# Searching crystals of three elements for a given density

There are 11 crystals of three elements to choose from, and the goal is a density of 7.68 g/cm³ within 0.30 g/cm³. Candidates are calculated in turn with PBEsol in GPAW. The mean atomic mass is already known for every candidate and is listed below.

```
candidate           mean atomic mass (u)
NbRu6Mo (P-6m2)                    99.41
NiTeSe (P3m1)                      88.42
ZrSO (P2_13)                       46.43
ZrTa2C3 (C2/m)                     81.53
InAgSn2 (P-3m1)                   115.03
RbZnBr3 (P6_3/mmc)                 78.11
Si4GeC5 (I-4)                      24.50
Rb3SiH7 (P4/mbm)                   26.50
Nb5SiC6 (P31m)                     47.06
NbCo6Ge6 (P6/mmm)                  67.87
CdPbS2 (P3m1)                      95.93
```

Earlier results for crystals of three elements show that those with a higher mean atomic mass mostly have a higher density. That guides the choice of the next candidate.

1. The first candidate is RbZnBr3, with a density of 4.40 g/cm³.
2. That is too low, so the next pick has a higher mean atomic mass: InAgSn2, with 115.03 u. It gives 7.55 g/cm³.

This is close enough to 7.68 g/cm³, and the search ends here after two runs.